This entry tracks the search for the strain along [010] under uniaxial stress that brings the uniaxial stress of TiSO5 (Pnma) to -2.9 GPa, within 0.3 GPa, using PBEsol calculations in VASP. The available runs cover -2, -1, +1 and +2 %, and nothing in between or beyond.

A first calculation at +1 % comes out at 1.2 GPa.

So far the result is too high. We know that more stretching needs more tensile stress, so the search moves to -2 %. That run gives -2.7 GPa.

That is within the tolerance, so the search stops here.